For ZrSi2 (Cmcm), I want the share of Si replaced by Ge that puts the mean nearest-neighbour distance at 2.5705 Å, within 0.0040 Å. The runs use r2SCAN in the unnamed plane-wave code. Runs were possible only at 0, 12.5, 62.5, 87.5 and 100 %, so the answer is limited to these settings.

At 87.5 %, the first result is 2.6672 Å. The value is too high. With only one run the direction is unknown, so I try 62.5 % next, which gives 2.6339 Å. From a straight line through the last two points, the target should lie at about 15 %. The closest setting I can use is 12.5 %, and it gives 2.5808 Å. The last two runs, joined by a straight line, point to about 3 %. I take 0 % as the nearest setting and obtain 2.5703 Å. This result is within the tolerance, which ends the search after four runs.